# Search among films with (110) faces for a specified value of the surface energy

Among 12 films with (110) faces, the one with a surface energy of 0.42 J/m², within 0.05 J/m², is sought. The surface energy is calculated for one candidate at a time with PBEsol+D3 in SIESTA.

For each candidate, the mean nearest-neighbour distance has been obtained in earlier calculations. These values are collected in the table below.

```
candidate      crystal structure    film  mean nearest-neighbour distance (Å)
AlAs(110)            zinc blende  10.1 Å                                2.450
ZnS(110)             zinc blende   9.6 Å                                2.291
K2Zn6O7(110)            P4_2/mnm   7.7 Å                                2.003
ZnO(110)             zinc blende   8.1 Å                                1.921
RbI(110)               CsCl type   9.2 Å                                3.749
Zn2CdO3(110)              Cmc2_1  10.1 Å                                1.969
GaCuSe2(110)               I-42d   5.9 Å                                2.381
RbCl(110)              CsCl type  13.7 Å                                3.332
CdTe(110)            zinc blende  18.4 Å                                2.774
In2Ge2O7(110)               C2/m   5.3 Å                                1.849
ZnF2(110)                 rutile  10.2 Å                                1.982
Sn2IF3(110)                 Cmcm   4.1 Å                                2.319
```

Among films with (110) faces, earlier results indicate that the surface energy is mostly lower where the mean nearest-neighbour distance is larger. This trend was used in selecting candidates.

The first candidate is AlAs(110), for which a surface energy of 1.01 J/m² is obtained. A crystal with a larger mean nearest-neighbour distance is required because the result lies above the target. RbCl(110), with a mean nearest-neighbour distance of 3.332 Å, is calculated next and gives 0.40 J/m². This crystal is thus the one sought, and no further candidates were calculated. In total, two runs were made.